We're looking through 10 crystals of space group F-43m for a density of 7.81 g/cm³, with a tolerance of 0.20 g/cm³. The density of each candidate is calculated with PBE in VASP 6.6.1 as we go. What we have to start with is the mean atomic mass of each one:

| candidate | mean atomic mass (u) |
|---|---|
| AuSbAs4 | 103 |
| BeSe | 44 |
| CaZrF4 | 35 |
| AlInH4 | 24 |
| Ba2TiO4 | 55 |
| K4CuPb | 71 |
| BiH4 | 43 |
| BiSb4O | 119 |
| Rh8H | 92 |
| B5P | 14 |

Going by earlier results for crystals of space group F-43m, those whose mean atomic mass is higher mostly have a density that is higher. That steers the next pick. First up is K4CuPb, at 2.80 g/cm³. The result lies below the target. The next candidate therefore has a higher mean atomic mass, namely AuSbAs4 at 103 u, and gives 8.01 g/cm³. So this is the crystal we were looking for.